For GaIn2SbAs2 (P3m1), the strain along [0001] under uniaxial stress is sought at which the volume per atom equals 28.27 Å³ within a tolerance of 0.02 Å³. The calculations use PBEsol in VASP. At settings other than -1.6, -0.8, 0, +0.8 and +1.6 %, no runs could be done.

The calculation at +0.8 % serves as a starting point and gives 28.60 Å³.

The current result is too high, and stretching a crystal usually gives it more volume. This fixes the side on which the next setting is chosen. At 0 % the calculation gives 28.49 Å³.

By a linear estimate based on the last two runs, the target lies at about −1.60 %. The next run is therefore at −1.6 %, with the result 28.27 Å³.

The result therefore agrees with the target of 28.27 Å³ within the tolerance, and no further run is needed.